## Search over biaxial strain in its plane for a chosen minimum direct gap of InSe (single layer)

Which biaxial strain in its plane gives InSe (single layer) a minimum direct gap of 1.504 eV, within 0.010 eV? Each run is an AM05 calculation in SIESTA. Only the settings -0.5, 0, +0.5 and +1 % are open for runs.

Initial setting -0.5 % gives 1.690 eV.

With the first run at one end of the range and its value too high, there is only one direction left to search. +0.5 % comes next and yields 1.509 eV. That is near enough to 1.504 eV, so the search ends after two runs.